# Tuning the minimum direct gap of LaNbO4 (I4_1/a) by means of the biaxial strain in the (001) plane

Target: a minimum direct gap of 4.144 eV for LaNbO4 (I4_1/a), within 0.010 eV. The setting varied is biaxial strain in the (001) plane, and each run is carried out with PBEsol in GPAW 26.7.0. Only the settings -3, -1.5, 0, +1.5 and +3 % are available for runs in this workflow.

At 0 %, the initial run yields 4.220 eV. This is too high, and one run does not show which way to go, so a second run is made at -3 %. It gives 4.354 eV. The last two runs, joined by a straight line, point to about +1.7 %. Running at the nearest available setting, +1.5 %, gives 4.143 eV. As this falls within the tolerance, the search is complete after three runs.